# Searching crystals that contain oxygen for a target band gap

Which of 11 crystals that contain oxygen has a band gap of 4.901 eV, within 0.200 eV? To find out, I calculated the band gap with r2SCAN+D3(BJ) in the unnamed plane-wave code for one candidate after another. From earlier calculations I already have the formation energy of every candidate. They are listed here:

```json
[
  {"candidate": "H5SeC9ClO", "structure": "P-1", "formation energy (eV/atom)": -0.127},
  {"candidate": "H16C11O2", "structure": "P-1", "formation energy (eV/atom)": -0.196},
  {"candidate": "LuYAl2O6", "structure": "Imm2", "formation energy (eV/atom)": -3.650},
  {"candidate": "LiTaO3", "structure": "R-3", "formation energy (eV/atom)": -2.913},
  {"candidate": "Mg2HfSiO6", "structure": "R3", "formation energy (eV/atom)": -3.189},
  {"candidate": "Y2Zr2O7", "structure": "Fd-3m", "formation energy (eV/atom)": -3.827},
  {"candidate": "Si3GeO8", "structure": "C2/m", "formation energy (eV/atom)": -2.658},
  {"candidate": "WSnO5", "structure": "I4mm", "formation energy (eV/atom)": -1.846},
  {"candidate": "GaInCuO4", "structure": "R3m", "formation energy (eV/atom)": -1.570},
  {"candidate": "Ba2SrCaNb2O9", "structure": "P-3m1", "formation energy (eV/atom)": -3.146},
  {"candidate": "Rh2O3", "structure": "R-3c", "formation energy (eV/atom)": -0.891}
]
```

Among crystals that contain oxygen, the earlier calculations mostly pair a higher formation energy with a smaller band gap. I applied this rule only to crystals that contain oxygen when choosing the next candidate.

1. First I calculated WSnO5 and got 2.667 eV.
2. That is too low, so I moved to a crystal with a lower formation energy: LuYAl2O6, at −3.650 eV/atom. It gave 5.143 eV.
3. Following a straight line through the last two results leads to a formation energy of about −3.474 eV/atom. I ran Mg2HfSiO6, the nearest remaining candidate at −3.189 eV/atom, and obtained 5.700 eV.
4. Mg2HfSiO6 did not follow the rule of thumb: its result moved away from the target. So the formation energy is only part of the picture, and the search continued. To bring the value down, I turned to a crystal with a higher formation energy. That was Si3GeO8, at −2.658 eV/atom, which gave 4.999 eV.

With this result within the tolerance, the search is over after four runs, and this is the crystal I was after.